Tuning the density of Ga2TeSe (P-6m2) by pressure

At which pressure does the density of Ga2TeSe (P-6m2) come to 5.81 g/cm³, within 0.05 g/cm³? Calculations with MACE-MPA-0+D3(BJ) in MACE 0.3.16 answer this. Runs are available only at the following settings: 0, 2, 4 and 8 GPa.

The search starts at 8 GPa, which gives 6.25 g/cm³. So far the result is too high. It is known that pressure raises the density, which points the search toward 2 GPa. That run gives 5.59 g/cm³. A linear estimate from the last two runs points to about 4.0 GPa. The run is made at 4 GPa, the nearest available setting, and yields 5.82 g/cm³. That falls within the tolerance, which completes the search in three runs.

For reference, here are all the runs described above, in the order they were carried out.

```
pressure (GPa),density (g/cm³)
8,6.25
2,5.59
4,5.82
```